Calculations with PET-OMat-S in UPET 0.3.1 are used to establish the pressure that gives YCoIr4 (Cmmm) a density of 15.649 g/cm³, to within 0.040 g/cm³. No settings other than 0, 2.5, 5 and 10 GPa are available for runs.

A first calculation is made at 0 GPa, with the result 15.285 g/cm³. A value that is too low has been obtained up to this point. Given that pressure raises the density, the next run is made at 2.5 GPa. The result is 15.474 g/cm³.

The last two runs, joined by a straight line, put the target at roughly 4.8 GPa. The run is made at 5 GPa, the nearest available setting, and gives 15.655 g/cm³. The target of 15.649 g/cm³ is thus reached within the tolerance, and the search ends here.